Target: a volume per atom of 18.986 Å³ for V2PtP2Br2 (C2/m), within 0.009 Å³. The setting varied is strain along [100] under uniaxial stress, and the volume per atom is calculated with PBE using VASP 6.6.1. Only the following settings can be checked: -2, -1, 0, +1 and +2 %.

Run 1 was made at -2 % and gave 18.952 Å³. At this stage the value is too low. Given that stretching a crystal usually gives it more volume, 0 % is the setting to try. It returns 19.035 Å³. A straight line through the last two runs reaches the target at about -1.2 %. The nearest available setting is -1 %, which gives 18.990 Å³. Since this is within tolerance, the search ends after three runs.

Each run discussed so far appears in the following table, listed in the order it was made.

| strain (%) | volume per atom (Å³) |
|---|---|
| -2 | 18.952 |
| 0 | 19.035 |
| -1 | 18.990 |